Which of 14 crystals of three elements has a band gap of 2.250 eV, within 0.200 eV? To find out, we run PBEsol0 calculations in VASP, one candidate per run. One thing to keep in mind is that the structures were relaxed beforehand with a different method, PBEsol. For every candidate, we already know the mean atomic mass, listed here:

| candidate | structure | mean atomic mass (u) |
|---|---|---|
| Au8SO3 | P-42m | 138 |
| Zr3Sn3N8 | R-3m | 53 |
| TiZnCl6 | R-3 | 41 |
| NbBiO4 | Pmn2_1 | 61 |
| Rb2SnI6 | Fm-3m | 117 |
| ScInO3 | R3c | 42 |
| BaZrO3 | I4/mcm | 55 |
| MgHgSe2 | P-4m2 | 96 |
| LaPtBi | half-Heusler | 181 |
| ZrNiSn | half-Heusler | 90 |
| MnCdSe2 | Cm | 81 |
| Si10GeSn | Pm | 39 |
| AlInP2 | R3m | 51 |
| In4Sb3P | P-4m2 | 107 |

Here is what guides the choice: among crystals of three elements, a higher mean atomic mass mostly goes with a smaller band gap, going by earlier results.

1. Starting with MnCdSe2, we get a band gap of 2.876 eV.
2. The value is too high. A crystal with a higher mean atomic mass is taken next, MgHgSe2 (96 u), and gives 2.104 eV.

Here we have it: this crystal is the one we wanted.